Among 13 films with (10-10) faces, we look for a surface energy of 2.6 J/m². A deviation of up to 0.1 J/m² is accepted. Candidates are calculated one by one with PBEsol, using GPAW. Earlier calculations give the mean nearest-neighbour distance of each candidate:

```
candidate       crystal structure    film  mean nearest-neighbour distance (Å)
Li5Mg(10-10)                P-62m   4.6 Å                               2.9800
Pb3SeS2(10-10)              P-3m1  11.0 Å                               2.7640
Co2Cu(10-10)                P-3m1   8.5 Å                               2.3862
TaNb2N3(10-10)                R32   4.4 Å                               2.0925
MgTe(10-10)              wurtzite  11.9 Å                               2.7382
LuY(10-10)                   R-3m   5.0 Å                               3.2175
CoTe(10-10)             NiAs type   6.7 Å                               2.5168
Ti2CO(10-10)                 R-3m   5.2 Å                               1.9563
Ta2NbN3(10-10)              P-62m  18.0 Å                               2.0535
SiC(10-10)              NiAs type  12.4 Å                               2.0002
VAlC2(10-10)               P6_3mc   5.7 Å                               1.9529
K2HgAs(10-10)            P6_3/mmc   9.0 Å                               3.0896
CuPt(10-10)                  R-3m   4.7 Å                               2.5235
```

We use a trend from earlier results. In films with (10-10) faces, the surface energy is mostly lower when the mean nearest-neighbour distance is larger. We calculate Ta2NbN3(10-10) first. It gives 3.5 J/m². This is too high. So the next crystal should have a larger mean nearest-neighbour distance. We take Co2Cu(10-10), with mean nearest-neighbour distance 2.3862 Å. It gives 2.6 J/m². This crystal meets the target of 2.6 J/m². The search ends after two runs.